## Which of the sheets that contain molybdenum has the wanted ionisation energy

Which of 10 sheets that contain molybdenum has an ionisation energy of 5.79 eV, within 0.04 eV? The ionisation energy is calculated with LDA in VASP, one candidate at a time.

Earlier calculations give the mean nearest-neighbour distance for each candidate. The values are listed below.

| candidate | form | mean nearest-neighbour distance (Å) |
|---|---|---|
| MoS2 | 2 layers | 2.382 |
| W3MoSe2S6 | single layer | 2.405 |
| MoO3 | single layer | 1.750 |
| W3MoS8 | single layer | 2.388 |
| WMoTe4 | single layer | 2.696 |
| WMoSeS3 | single layer | 2.403 |
| Mo2SeS3 | single layer | 2.399 |
| WMo2Te6 | single layer | 2.694 |
| MoS3 | single layer | 2.180 |
| WMo3S8 | single layer | 2.383 |

Among sheets that contain molybdenum, those with a larger mean nearest-neighbour distance mostly have a lower ionisation energy. We use this trend to choose the next candidate. The first candidate is MoO3. Its ionisation energy comes out at 8.74 eV. Too high. Next comes W3MoSe2S6, whose mean nearest-neighbour distance is larger at 2.405 Å. Its result is 5.81 eV. This crystal is the one we were looking for. The search ends after two runs.